## Finding the right biaxial strain in its plane for a chosen electron affinity in BiSbTe3 (single layer)

The goal is an electron affinity of 4.649 eV for BiSbTe3 (single layer), give or take 0.020 eV. The question is what biaxial strain in its plane gets there. We use WC calculations in GPAW to find out. The structures themselves were not relaxed here. That was done before, with PBEsol. Runs were possible at a fixed set of settings only. These were 0, +0.75, +1.5 and +3 %.

At +1.5 %, the calculation gives 4.423 eV.

That is too low. One run does not show which way to go, so we try +3 %. It gives 4.659 eV. That meets the target of 4.649 eV, so the search is over.